Target: a lattice parameter b of 6.41 Å for TiSnSe2S2 (single layer), within 0.01 Å. Setting: share of Se replaced by Te. Method: r2SCAN+D3(BJ)-ATM in the unnamed code. Calculations are available only at 0, 25, 50, 75 and 100 %.

Run one uses 50 % and gives 6.52 Å. This exceeds the target. A single run gives no direction. At 100 %, the result is 6.68 Å. Drawing a straight line through the last two results points to about 16 %. At the nearest setting, 25 %, the result is 6.51 Å. The last step went the right way but not far enough. The next run, at 0 %, gives 6.41 Å. The result lies within the tolerance. The search ends after four runs.